Worked example: choosing from films that contain magnesium by electron affinity

The task is to find, among 9 films that contain magnesium, a crystal whose electron affinity is 3.708 eV within 0.070 eV. Each candidate is calculated in turn with PBEsol, using GPAW. From earlier calculations, the band gap of each candidate is already known, as listed below.

| candidate | crystal structure | film | band gap (eV) |
|---|---|---|---|
| Mg3Se2S(010) | Cmc2_1 | 7.2 Å | 2.86 |
| MgGeN2(11-20) | R-3m | 7.4 Å | 0.33 |
| Mg2AsI(11-20) | R3m | 11.0 Å | 1.21 |
| MgCdSnO4(010) | – | 10 Å, Mg at the surface | 1.35 |
| Mg2PCl(11-20) | P-6m2 | 9.0 Å | 1.75 |
| MgZnSe2(11-20) | P3m1 | 10.2 Å | 2.27 |
| Mg2OsH6(111) | Fm-3m | 3.8 Å | 3.79 |
| MgCdF4(100) | Cmmm | 7.0 Å | 3.77 |
| MgTe(10-10) | wurtzite | 4.0 Å | 2.88 |

Previous results for films that contain magnesium suggest that a larger band gap generally accompanies a smaller electron affinity. The choice of candidate is guided by this.

We begin with Mg3Se2S(010), and its electron affinity is found to be 3.487 eV. The target has not been reached, and so the next choice is MgZnSe2(11-20), with a smaller band gap (2.27 eV). This gives 3.702 eV. With this result we have found the crystal sought, and the search ends.